Which crystal, of 13 crystals of space group R-3, reaches an elastic constant C13 of 36.85 GPa, within 3.00 GPa? Candidates are calculated singly with SevenNet-l3i5 in SevenNet. The table lists the formation energy of each candidate, taken from earlier calculations.

| candidate | formation energy (eV/atom) |
|---|---|
| La2HfPbO6 | -2.94 |
| CaSc2SnO6 | -2.81 |
| Li16Sb2N8O | -0.61 |
| La2TiSnO6 | -2.79 |
| NiMo6Te8 | -0.14 |
| Lu3GaO6 | -3.23 |
| GaIn3O6 | -1.60 |
| La2AlBiO6 | -2.69 |
| Sc4Ti3O12 | -3.24 |
| La3Pd2 | -0.67 |
| Lu3AlO6 | -3.52 |
| FeCo12Ir | 0.03 |
| TaNbAg2O6 | -1.87 |

Earlier results for crystals of space group R-3 suggest that a higher formation energy usually comes with a lower elastic constant C13. The search uses this. Starting with Lu3AlO6 gives 120.29 GPa. Since the value is too high, La3Pd2 is tried next for its higher formation energy of -0.67 eV/atom. It gives 40.90 GPa. A linear estimate from the last two results gives a formation energy of about -0.52 eV/atom. The closest remaining candidate is Li16Sb2N8O, with -0.61 eV/atom. It gives 51.94 GPa. Li16Sb2N8O breaks the rule of thumb by moving away from the target. The formation energy is not the only factor. The search continues from here. Since the value is too high, NiMo6Te8 is tried next for its higher formation energy of -0.14 eV/atom. It gives 43.53 GPa. The result exceeds the target, so a crystal with a higher formation energy follows. FeCo12Ir, with 0.03 eV/atom, gives 38.67 GPa. The result lies within the tolerance, so this is the crystal being sought.